For GaB7N8 (Imm2), the pressure was sought at which the band gap equals 0.97 eV, within 0.01 eV. The answer was obtained from LDA calculations in SIESTA. The calculations were done on structures that had previously been relaxed with r2SCAN+D3(BJ). Only 0, 0.5, 1 and 1.5 GPa are available as settings for these runs.

A first run was made at 0 GPa and gave 1.13 eV. Since the first run already used an extreme setting and its value came out too high, the search could only continue in one direction. The next run was made at 0.5 GPa, which gave 1.05 eV. By a linear estimate through the last two runs, about 1.00 GPa would be needed. At 1 GPa, the nearest setting available, 0.99 eV was obtained. Going further in the same direction, a run at 1.5 GPa was made, giving 0.93 eV. The search ended without a suitable setting. The results for 1 GPa and 1.5 GPa, which are neighbours among the available settings, enclose the target of 0.97 eV, yet both lie outside the tolerance. 1 GPa comes closest, at 0.99 eV, and linear interpolation between the two gives about 1.17 GPa for the target.